Finding the right pressure for a chosen density in BiFeO3 (R3c)

At which pressure does the density of BiFeO3 (R3c) reach 9.539 g/cm³, within 0.080 g/cm³? Calculations with PET-OMat-S in UPET 0.3.1 can answer this. Runs were possible at a fixed set of settings only. These were 0, 5, 10, 15 and 20 GPa.

We start at 20 GPa. The result is 9.778 g/cm³.
The search tries 15 GPa next and gets 9.576 g/cm³. The reason for this choice is simple. The value was too high, and pressure raises the density.
That meets the target of 9.539 g/cm³, so the search is over.